Of 13 crystals of space group I4/mmm, which reaches a density of 5.865 g/cm³, within 0.300 g/cm³? Calculations with LDA in VASP 6.6.1 answer this, one candidate at a time.

Known mean atomic mass of the candidates:

```
candidate	mean atomic mass (u)
Ti2Ag	68
CaCu2Si2	45
InNiSn	97
ScZr2C3	44
Al3Mo	44
Pb5SeS4	124
TaW2Mo2	148
YIr2Si2	106
BaFe2As2	80
Hf2Ag	155
Zr2Ag	97
HfTi2CN2	52
LiAg2Au	105
```

Within crystals of space group I4/mmm, earlier results show mean atomic mass and density mostly rising together, a higher mean atomic mass with a higher density. This guides the search. The first candidate is Hf2Ag, with a density of 13.359 g/cm³. This is too high, so the next candidate has a lower mean atomic mass: Ti2Ag, with 68 u. It gives 7.042 g/cm³. Drawing a straight line through the two most recent results points to a mean atomic mass of roughly 52 u. Among the candidates left, HfTi2CN2 lies closest, at 52 u, and its calculation returned 8.570 g/cm³. Contrary to the rule of thumb, the result for HfTi2CN2 moved away from the target, which shows that mean atomic mass is not all that counts. Since the result is above the target, we look for a lower mean atomic mass. ScZr2C3, at 44 u, gives 5.878 g/cm³. The result is within the tolerance. This crystal is the one sought, found after four runs.